Target: a work function of 4.835 eV for AlRh (CsCl type), within 0.004 eV. Setting to vary: thickness of a film with (110) faces. Each value is calculated with PBEsol in SIESTA 5.4.2. Geometry: relaxed with PBE before the calculations shown here. Only 4.2, 8.5, 12.7 and 17 Å can be used as settings.

We start at 12.7 Å. The result is 4.827 eV. The value is too low. We do not yet know the direction, so we try 17 Å. This gives 4.836 eV. This is within the tolerance. The search ends after two runs.